## Lattice parameter b of Si3Ge3N8 (Pm) as a function of share of Ge replaced by C

We want to know the share of Ge replaced by C at which Si3Ge3N8 (Pm) has a lattice parameter b of 2.7668 Å, to within 0.0100 Å. The runs below were done with LDA in CP2K. Calculations are available only at the following settings: 0, 33.3, 66.7 and 100 %.

At 100 %, the first run gives 2.6793 Å. The first run was made at an extreme setting, and the result was below the target. Only one side of the range is left to try. With 66.7 % the value is 2.7708 Å. Since this is within the tolerance, the search is complete. An interpolation between the runs suggests that exactly 2.7668 Å corresponds to about 68.2 %.